Which biaxial strain in the (0001) plane brings the strain normal to the plane of SiGe15 (P3m1) to a set value

For SiGe15 (P3m1), the strain normal to the plane is to be brought to −0.946 %, within 0.100 %, by choosing the biaxial strain in the (0001) plane. Calculations with PET-OMAD-S in UPET 0.3.1 at different settings settle the question. Calculations are available only at -2.4, -1.2, +1.2 and +2.4 %, so the answer has to be chosen from among these settings.

At +1.2 %, the first run gives a value of −0.504 %. As the value we have is too high, we use the fact that a crystal that is stretched in a plane usually gets thinner across it to decide where to go next. This points to +2.4 %, for which the calculation gives −0.943 %. This is within the tolerance, so the search ends here after two runs.